**Target longitudinal speed of sound for GaAlN2 (P-4m2): search over biaxial strain in the (001) plane**

At which biaxial strain in the (001) plane does the longitudinal speed of sound of GaAlN2 (P-4m2) come to 8.461 km/s, within 0.008 km/s? Calculations with PBEsol in Quantum ESPRESSO 7.5 are used to answer this. Runs can be performed at 0, +0.8, +1.6 and +2.4 %, and at no other setting.

Starting at 0 %, the calculation returns 8.509 km/s. The first run used the extreme setting at one end of the available range, and its value was already too high. Only settings on one side of it could therefore bring the value down, and the next run used +1.6 %, which gave 8.406 km/s. From a straight line through the two latest runs, the target lies at about +0.75 %. The nearest setting available is +0.8 %. It gives 8.461 km/s. The result agrees with the target of 8.461 km/s within the tolerance, so no further runs were made.